The aim is to find, among 12 films that contain lithium, one with a density of states near the Fermi level of 0.47 states/eV per atom, within 0.05 states/eV per atom. Candidates are calculated one at a time with LDA in VASP 6.6.1.

For the candidates, earlier calculations provide the mean nearest-neighbour distance listed here.

| candidate | crystal structure | film | mean nearest-neighbour distance (Å) |
|---|---|---|---|
| Li3Sc2(11-20) | – | 8 Å, Sc at the surface | 2.96 |
| LiLuMg6(111) | – | 10 Å, Li at the surface | 3.05 |
| Li3AlMo2O6(100) | C2/m | 9.0 Å | 1.92 |
| LiMg2Sn(010) | Cm | 4.9 Å | 2.94 |
| LiHg3(0001) | P6_3/mmc | 7.1 Å | 3.01 |
| Li3Y2(11-20) | – | 8 Å, Y at the surface | 3.01 |
| LiCu2Sn(10-10) | P6_3/mmc | 3.6 Å | 2.43 |
| Li3AlCoNiO6(010) | – | 8 Å, Ni at the surface | 1.88 |
| LiInO(110) | P4/mmm | 8.3 Å | 2.07 |
| Li3Ag2(11-20) | – | 8 Å, Ag at the surface | 2.55 |
| Li2CuO2(010) | Immm | 7.2 Å | 1.87 |
| Li3AlFeCoO6(010) | – | 8 Å, Fe at the surface | 1.89 |

In earlier results for films that contain lithium, crystals with a larger mean nearest-neighbour distance mostly show a higher density of states near the Fermi level, and the candidates are chosen accordingly.

1. The first candidate is LiCu2Sn(10-10), with a density of states near the Fermi level of 0.41 states/eV per atom.
2. Too low. Next comes Li3Ag2(11-20), whose mean nearest-neighbour distance is larger at 2.55 Å, and it gives 0.35 states/eV per atom.
3. The result for Li3Ag2(11-20) moved away from the target, against the rule of thumb, so mean nearest-neighbour distance is not all that counts. The search goes on. LiMg2Sn(010) follows, as its mean nearest-neighbour distance of 2.94 Å is larger and the last result was too low. The result is 0.47 states/eV per atom.

This matches the target of 0.47 states/eV per atom within the tolerance, and after three runs the crystal sought has been found.